Adjustment of the pressure for a chosen mean nearest-neighbour distance of ReSnSe4 (P3m1)

The question here is at which pressure the mean nearest-neighbour distance of ReSnSe4 (P3m1) reaches 2.6249 Å, within 0.0006 Å. I answered it with rev-vdW-DF2 calculations in VASP. Only a fixed set of settings could be run, namely 0, 0.5, 1, 1.5 and 2 GPa.

A first run at 0 GPa resulted in 2.6310 Å.

It is known that pressure usually brings the atoms closer together. Because the current value was too high, this pointed to 1 GPa as the next setting, and the run there gave 2.6250 Å. The result meets the target of 2.6249 Å within the tolerance, which ended the search after two runs.